This search looks for the pressure that gives Ru (hcp) a lattice parameter a of 2.6789 Å ± 0.0010 Å. The runs are made with PBEsol in VASP. The available settings are limited to 0, 2, 4 and 8 GPa.

The search starts at 0 GPa. The result is 2.6894 Å. So far the value is too high. It is known that pressure usually shortens the lattice parameters. This points to 4 GPa as the next setting. The result is 2.6790 Å. This matches the target of 2.6789 Å within the tolerance. The search stops here.